Here we search among 14 crystals that contain cadmium for a crystal with a bulk modulus of 33.2 GPa, give or take 4.0 GPa. Each candidate is calculated separately with MACE-MPA-0 in MACE 0.3.16.

Before we start, it helps to look at what earlier calculations tell us. The following table gives the formation energy for each candidate.

| candidate | structure | formation energy (eV/atom) |
|---|---|---|
| Mg2CdPb | Pmm2 | −0.055 |
| ZnCd2HgS4 | Pm | −0.544 |
| Mg2CdAu | Heusler | −0.351 |
| ZnCd3Si2Ge2O12 | P1 | −1.756 |
| EuZnCdP2 | P3m1 | −0.657 |
| Ca2CdHgS4 | P3m1 | −1.128 |
| Zn4CdO5 | R3m | −1.456 |
| Cd2Hg2SeS3 | R3m | −0.389 |
| Sc2CdO4 | spinel | −2.978 |
| Cd5Te4Se | I-4m2 | −0.512 |
| CdPb3Te4 | R-3m | −0.400 |
| Mg3CdO4 | Pm | −2.336 |
| MgZnCd2Se4 | Pm | −0.799 |
| Zn2CdO3 | P3m1 | −1.388 |

To choose among the candidates, we rely on earlier results for crystals that contain cadmium. In those, a higher formation energy has mostly been accompanied by a lower bulk modulus. For Zn2CdO3, the first candidate, the result is 110.4 GPa. The result is too high. Following our rule, we turn to Mg2CdPb, which has a higher formation energy of −0.055 eV/atom, and obtain 35.8 GPa. That is close enough to 33.2 GPa, which makes this crystal the one we wanted. We needed two runs to find it.